**The minimum direct gap of crystals of space group R3 and the search for a match**

This search runs through 10 crystals of space group R3, one calculation at a time, until one has a minimum direct gap of 0.74 eV, within 0.10 eV. All calculations use PBE in VASP.

For each of the candidates, the volume per atom is known from previous calculations:

```
candidate,volume per atom (Å³)
Li2WSnS6,22.31
NbVAg2O6,12.09
ZrAg2WS6,20.86
Sc3Ga3WO12,11.22
Mg2TiGeS6,19.58
TiFe2PbO6,11.71
GaIn2BiO6,13.34
ZrTiMn2O6,11.70
NaTa2HO6,12.90
MgZnSn2O6,11.80
```

For crystals of space group R3, earlier results suggest a useful rule: where the volume per atom is larger, the minimum direct gap is mostly smaller. This helps decide which candidate to try.

1. The first candidate is NaTa2HO6, whose minimum direct gap comes out at 3.74 eV.
2. Too high, so we move to a larger volume per atom. The choice is Li2WSnS6, whose volume per atom is 22.31 Å³, and its result is 0.63 eV.
3. Following a straight line through the latest pair of results gives a volume per atom of about 21.98 Å³. At 20.86 Å³, ZrAg2WS6 is the closest candidate left, and it gives 0.65 eV.

This result is within the tolerance, and so this crystal is the answer to the search.